This search looks for a crystal with an effective hole mass of 0.681 mₑ, within 0.070 mₑ, among 12 crystals of space group R3. Each candidate in turn gets a PBE+D3(BJ) calculation in VASP 6.6.1.

For each candidate, earlier calculations supply the band gap, shown in the table that follows.

```
candidate   band gap (eV)
Sc2Br3Cl3           3.033
MgCdGeSnO6          1.483
AlGa2InS6           0.952
LaAsI6              2.445
SnPbI6              0.639
SnPbBr6             1.578
YSbI6               2.542
ScGaCl6             3.254
GaIn3S6             0.429
AsPI6               1.869
SnPbCl6             2.608
LuScCl6             3.918
```

The search draws on earlier results for crystals of space group R3, which show that a larger band gap mostly comes with a larger effective hole mass.

1. First, we calculate LaAsI6 and obtain 1.715 mₑ.
2. To bring the result down toward the target, we choose a smaller band gap: GaIn3S6 with 0.429 eV, giving 0.681 mₑ.

This crystal is the one the search looks for, so the search ends here.